From a set of 12 crystals with the cubic perovskite structure, a crystal with a mean nearest-neighbour distance of 3.02 Å, within 0.04 Å, is to be found by successive SevenNet-0 calculations with SevenNet.

Known values of the mean atomic mass are given for all candidates in the following table.

| candidate | mean atomic mass (u) |
|---|---|
| RbSnCl3 | 62 |
| NaMgF3 | 21 |
| BaTiO3 | 47 |
| LaTiO3 | 47 |
| TaCdO3 | 68 |
| SnPbO3 | 75 |
| CaTiO3 | 27 |
| SrTiO3 | 37 |
| BaCuF3 | 52 |
| KSnI3 | 108 |
| YCuO3 | 40 |
| RbCdBr3 | 88 |

Candidates are selected on the basis that, for crystals with the cubic perovskite structure, earlier results mostly link a higher mean atomic mass with a larger mean nearest-neighbour distance. A value of 2.11 Å is obtained for CaTiO3, the first candidate. Since this result is too low, a crystal with a higher mean atomic mass is selected next: SnPbO3, with 75 u, which gives 2.23 Å. As the result is too low, KSnI3 is calculated next, its mean atomic mass of 108 u being higher. It yields 3.37 Å. A linear estimate from the last two results puts the target near a mean atomic mass of 98 u. The nearest remaining candidate, RbCdBr3, with 88 u, yields 3.02 Å. This crystal is therefore the one sought, and the search was ended after four runs.